HfCoNiSi2 (I-4m2): density controlled by biaxial strain in the (001) plane

The density of HfCoNiSi2 (I-4m2) is to be brought to 8.685 g/cm³, within 0.020 g/cm³, by varying the biaxial strain in the (001) plane. Each run is a PBEsol calculation in GPAW. The accessible settings are limited to -2.4, -1.2, 0, +1.2 and +2.4 %.

At -1.2 % the first run gives 8.989 g/cm³. The result so far is too high. As stretching a crystal usually lowers its density, the search moves to +1.2 %, which yields 8.775 g/cm³.

The last two runs give a linear estimate of about +2.2 %. At +2.4 %, the nearest available setting, the result is 8.679 g/cm³. The target 8.685 g/cm³ is met within the tolerance, and the search ends.